We seek the pressure at which AlB7N8 (Fmm2) has a lattice parameter b of 12.359 Å, to within 0.030 Å. The answer comes from PBE+D3(BJ) calculations run in VASP 6.6.1. The accessible settings are limited to 0, 0.5, 1 and 2 GPa.

Starting at 1 GPa, the calculation returns 12.596 Å. Because pressure usually shortens the lattice parameters, the search can respond to a value that is too high in a definite way. It continues with 2 GPa. That run gives 12.341 Å. The target of 12.359 Å is thus met within the tolerance. The search ends after two runs. An interpolation between the runs places the exact value of 12.359 Å near 1.929 GPa.